### The band gap of SiC (zinc blende) as a function of biaxial strain in the (001) plane

This section reports on a search for the biaxial strain in the (001) plane at which SiC (zinc blende) attains a band gap of 1.17 eV, with a tolerance of 0.02 eV. All runs use PBE in the unnamed code. The available settings are limited to -3, -2, -1 and 0 %, and calculations at intermediate values are not possible.

The initial run was made at 0 % and produced 1.37 eV. The first run used the setting at one end of the range, and its value came out too high. That leaves only the settings on one side, so −2 % is tried next. It gives 1.17 eV. The search is therefore complete, having required two runs in total.